## Progress on finding the pressure that gives Tl3BiF6 (Fm-3m) the wanted band gap

Using LDA in GPAW, we searched for the pressure that brings the band gap of Tl3BiF6 (Fm-3m) to 1.509 eV, with a tolerance of 0.010 eV. The geometries entering these calculations come from an earlier relaxation with PBE. The calculations could only be carried out at 0, 0.5, 1 and 2 GPa, so the answer has to be read from these settings.

At 0 GPa, the first calculation returned 1.664 eV. Since the first result was too high and had come from a setting at the edge of the range, every remaining candidate lay on a single side of it. The search moved to 1 GPa, and this run gave 1.508 eV. The result matches the target of 1.509 eV within the tolerance, and with two runs made the search was finished.